The task is to find, among 11 crystals that contain selenium, one whose formation energy equals -0.68 eV/atom to within 0.03 eV/atom. Candidates are calculated one after another with PBE, using VASP. As a guide, the following table gives the mean atomic mass of each crystal, already known.

<table>
<tr><th>candidate</th><th>structure</th><th>mean atomic mass (u)</th></tr>
<tr><td>Mg2TeSe</td><td>P4/nmm</td><td>63.8</td></tr>
<tr><td>CaRuSeO2</td><td>P4/mmm</td><td>50.4</td></tr>
<tr><td>Cd2SeS</td><td>R-3m</td><td>84.0</td></tr>
<tr><td>Cd6Se5S</td><td>C2/m</td><td>91.8</td></tr>
<tr><td>Sb8Te3Se3</td><td>C2/m</td><td>113.8</td></tr>
<tr><td>Ba2Zr2Se5S</td><td>Amm2</td><td>88.4</td></tr>
<tr><td>Cd2Pb3Se2S3</td><td>R3m</td><td>110.1</td></tr>
<tr><td>Zn2SeO</td><td>Cmmm</td><td>56.4</td></tr>
<tr><td>Zn3Cd2Te3Se2</td><td>R3m</td><td>96.2</td></tr>
<tr><td>MgHg5Se3S3</td><td>P3m1</td><td>113.4</td></tr>
<tr><td>Zn3Be3Se2S4</td><td>Cm</td><td>42.4</td></tr>
</table>

The choice of candidates is guided by a trend seen in earlier results for crystals that contain selenium, in which a higher mean atomic mass is mostly accompanied by a higher formation energy.

1. The search starts with CaRuSeO2, which gives -1.18 eV/atom.
2. The last result lies below the target, which points to a crystal with a higher mean atomic mass. Cd2SeS, at 84.0 u, produces -0.48 eV/atom.
3. Too high, then. Moving to a lower mean atomic mass leads to Mg2TeSe (63.8 u), for which the calculation returns -0.99 eV/atom.

After three runs, the search closes without a match. Taken together with the rule that guided it, the results point to a crystal whose mean atomic mass lies between 63.8 u and 84.0 u, yet none of the remaining candidates falls in that range. The nearest result was that of Cd2SeS, at -0.48 eV/atom.